Using GPAW 26.7.0 at the LDA level, we search for the thickness of a film with (11-20) faces at which TaPbSe2 (P-6m2) attains a work function of 4.687 eV, to within 0.020 eV. The search is restricted to the discrete settings 5.1, 6.8, 8.5 and 10.2 Å.

A first run is performed at 6.8 Å and gives 4.483 eV.

This falls short of the target, and a single run does not indicate the direction of change, so a second run is performed at 5.1 Å, giving 4.691 eV.

The target is reproduced within the tolerance, and the search terminates at this point.